The pressure at which the volume per atom of CoPtSi2 (Pm) reaches 13.1 Å³, within 0.1 Å³, is sought. It is determined by calculations with PET-OMat-S in UPET. Only the settings 0, 3, 6 and 12 GPa can be used for runs.

The first run, at 0 GPa, gives 13.5 Å³. A value that is too high has been obtained up to this point. Given that pressure lowers the volume per atom, the next run is made at 6 GPa. The result is 13.1 Å³. The target of 13.1 Å³ is thus reached within the tolerance, and the search ends here.